In this exercise we search among 11 crystals of space group P-6m2 for one whose density is 4.801 g/cm³ within 0.300 g/cm³. Each candidate is calculated in turn with PET-OMAD-S in UPET.

For each candidate we already know the mean atomic mass, as shown in the following table.

| candidate | mean atomic mass (u) |
|---|---|
| Ta2NbP3 | 91 |
| LiMg7 | 22 |
| LiCo6P4 | 44 |
| AlGaIn2O6 | 42 |
| Mg2TeS | 52 |
| GaIr2Sn | 143 |
| AlGaIn2S6 | 52 |
| BaLiAs | 73 |
| AlGaIn2Se6 | 80 |
| Ti4AlGaC2 | 39 |
| K10N3Cl | 33 |

Among crystals of space group P-6m2, earlier results show that a higher mean atomic mass mostly goes with a higher density. This trend helps us decide which candidate to try next.

First we calculate Mg2TeS and obtain a density of 4.006 g/cm³. Since the result is too low, we choose BaLiAs, whose mean atomic mass of 73 u is higher. The calculation gives 4.612 g/cm³. With this result the search ends, since the crystal matches the target of 4.801 g/cm³.